Finding the biaxial strain in its plane at which Sb2Te2Se (single layer) reaches a target ionisation energy

Using PBE in Quantum ESPRESSO 7.5, we search for the biaxial strain in its plane at which the ionisation energy of Sb2Te2Se (single layer) equals 4.97 eV within 0.01 eV. All calculations start from structures relaxed beforehand with PBEsol. In this exercise, calculations are limited to 0, +1, +2 and +4 %.

The first run, at 0 %, gives 4.94 eV.

With +2 %, the next run gives 5.00 eV. This is the only direction left, because the first run used the last setting at one end of the range and its value was too low.

Fitting a straight line through the last two runs gives about +1.0 % for the target. The next run is therefore at +1 %, the nearest available setting, and gives 4.97 eV.

This lies within the tolerance of the target, so no further runs are needed.